Among 10 crystals that contain phosphorus, we look for one whose isotopically pure lattice thermal conductivity at 300 K is 18.5 W/(m K), to within 1.0 W/(m K). Each candidate is calculated separately with PET-OMAD-S, using UPET 0.3.1.

From earlier calculations, the Debye temperature of each candidate is already known. The values are listed below.

| candidate | structure | elastic Debye temperature (K) |
|---|---|---|
| Al2InAsP2 | I-4m2 | 356.8 |
| Al2InSbP2 | I-4m2 | 321.9 |
| AlB2AsP2 | I-4m2 | 616.5 |
| Al2InSbP2 | Cm | 324.0 |
| Al2InBiP2 | Cm | 276.8 |
| Ga2In4As3P3 | P3m1 | 274.2 |
| In2SbP | P-4m2 | 223.9 |
| In4SbAsP2 | I-42m | 240.4 |
| In4As3P | P-43m | 245.6 |
| AlGa4P5 | I-4m2 | 414.9 |

Earlier results for crystals that contain phosphorus show that those with a higher Debye temperature mostly have a higher isotopically pure lattice thermal conductivity at 300 K. We use this to guide the choice of candidates.

For Al2InAsP2, the first crystal we calculate, the isotopically pure lattice thermal conductivity at 300 K is 23.5 W/(m K). This is too high, so we turn to a crystal with a lower Debye temperature: Al2InSbP2 (Cm), whose Debye temperature is 324.0 K. It gives 18.1 W/(m K). This is close enough to the target, so we have found the crystal in question.